We wanted to find the pressure at which the band gap of ZnO (zinc blende) came to 0.771 eV, within 0.004 eV, and answered this with PBE calculations in GPAW. The structures used here had first been relaxed with a different method, PBEsol. Runs could be carried out only at 0, 3, 6, 9 and 12 GPa, so the search was restricted to these settings.

We began at 0 GPa and obtained 0.692 eV. With the first run at the end of the available range and its result too low, every remaining candidate lay on one side. We took 3 GPa next and obtained 0.717 eV. According to a straight line through the two latest points, the target lay near 9.5 GPa. A run at 9 GPa, as close to this as possible, gave 0.762 eV. Moving the right way but not far enough, we took a further step to 12 GPa. It gave 0.782 eV. Between 9 GPa and 12 GPa there were no further settings to try. The target, 0.771 eV, lay between their results, and both missed it by more than the tolerance. The closest result was 0.762 eV, from 9 GPa. A linear interpolation reached the target at about 10.3 GPa.